This search goes through 10 crystals of space group R3m, calculating the effective hole mass of each in turn with PBEsol in VASP, until one reaches 0.703 mₑ within 0.050 mₑ. Listed below is the band gap for each candidate, taken from earlier calculations.

```
candidate    band gap (eV)
ScCdPS                1.76
PtSn3SeS7             0.70
RbLiTa2O6             2.54
CsYBr2Cl2             4.00
SnPbSeS               0.71
BePb3SeS3             0.41
Cs2Tl2I3Cl3           0.53
Al8Sb4As3P            0.39
NbAg3Te3Se            0.95
Pb5Te2SeS2            0.67
```

Earlier results for crystals of space group R3m show that those with a larger band gap mostly have a larger effective hole mass. This guides the choice. For Pb5Te2SeS2, the first candidate, the effective hole mass is 1.099 mₑ. With the value too high, Al8Sb4As3P is tried next for its smaller band gap of 0.39 eV. Result: 0.199 mₑ. From the last two results, a straight line points to a band gap near 0.55 eV. Running Cs2Tl2I3Cl3, at 0.53 eV, gives 0.676 mₑ. The search ends here, after three runs: this crystal meets the target, 0.703 mₑ.